This search looked for a crystal among 11 crystals that contain sulfur with an effective hole mass of 0.21 mₑ, within 0.05 mₑ. The effective hole mass was computed one candidate at a time, with PBEsol in VASP.

Before the search, the minimum direct gap of each candidate was collected from earlier calculations:

\begin{tabular}{lr}
\hline
candidate & minimum direct gap (eV) \\
\hline
ZrSnS4 (Imma) & 0.343 \\
ZrSO (P2\_13) & 3.038 \\
InCdSbS4 (I-4) & 1.427 \\
Al2S3 (R3) & 2.012 \\
Cd4Se3S (Cm) & 0.607 \\
Zn2PbSeS2 (I-4m2) & 1.288 \\
AlCd2AgS4 (Pmn2\_1) & 1.404 \\
Mg3CdSeS3 (Amm2) & 1.907 \\
LiCSN (P6\_3mc) & 4.414 \\
Si2CSO (Cc) & 2.756 \\
TiPbSO2 (Pmm2) & 0.885 \\
\hline
\end{tabular}

For crystals that contain sulfur, earlier results had shown that a larger minimum direct gap mostly went with a larger effective hole mass. The next candidate was chosen with this in mind.

The search began with LiCSN. Its effective hole mass came out as 1.58 mₑ. Because the result was too high, the search turned to a smaller minimum direct gap. Zn2PbSeS2, with a minimum direct gap of 1.288 eV, gave 0.39 mₑ. A linear estimate from the last two results placed the target at a minimum direct gap of about 0.815 eV. The nearest candidate left was TiPbSO2 (0.885 eV), which gave 0.24 mₑ. Since this was close enough to 0.21 mₑ, this crystal was the one looked for and the search ended after three runs.